Searching crystals of space group P4/mmm for a given density

Target: a density of 6.277 g/cm³, within 0.200 g/cm³. Candidates: 15 crystals of space group P4/mmm. Each is calculated in turn with r2SCAN, using VASP. Each candidate's mean atomic mass, known in advance, is given below.

```json
[
  {"candidate": "CsKF2", "mean atomic mass (u)": 53},
  {"candidate": "KYTi2O6", "mean atomic mass (u)": 32},
  {"candidate": "Mg3BN3", "mean atomic mass (u)": 18},
  {"candidate": "Al6CoNi4Pt", "mean atomic mass (u)": 54},
  {"candidate": "Ba2LaVCu2O8", "mean atomic mass (u)": 51},
  {"candidate": "CdSnTeS", "mean atomic mass (u)": 98},
  {"candidate": "BaZrAl2O6", "mean atomic mass (u)": 38},
  {"candidate": "Na2BrCl", "mean atomic mass (u)": 40},
  {"candidate": "HfTiCN", "mean atomic mass (u)": 63},
  {"candidate": "La2ScAlS6", "mean atomic mass (u)": 54},
  {"candidate": "Ca6SiGeO2", "mean atomic mass (u)": 37},
  {"candidate": "BaMgO2", "mean atomic mass (u)": 48},
  {"candidate": "LaTiTeO2", "mean atomic mass (u)": 69},
  {"candidate": "CsCd4P3", "mean atomic mass (u)": 84},
  {"candidate": "Mn2TeSe", "mean atomic mass (u)": 79}
]
```

In earlier results for crystals of space group P4/mmm, mean atomic masses and densities mostly rise together. A higher mean atomic mass thus suggests a higher density.

BaZrAl2O6 is calculated first and gives 6.007 g/cm³. Too low, so next a crystal with a higher mean atomic mass: Na2BrCl, at 40 u. It gives 2.786 g/cm³. Na2BrCl does not follow the guide, as its result moved away from the target. So more than mean atomic mass matters, and the search continues. To raise the result, the next crystal has a higher mean atomic mass: Mn2TeSe, 79 u, giving 5.848 g/cm³. By a straight line through the last two points, the target lies near a mean atomic mass of 84 u. CsCd4P3, with 84 u, comes closest and gives 5.312 g/cm³. Here the rule of thumb fails: CsCd4P3 moved the result away from the target. Mean atomic mass is not the whole story. The search goes on. To raise the result, the next crystal has a higher mean atomic mass: CdSnTeS, 98 u, giving 6.120 g/cm³. This crystal meets the target 6.277 g/cm³, and the search ends.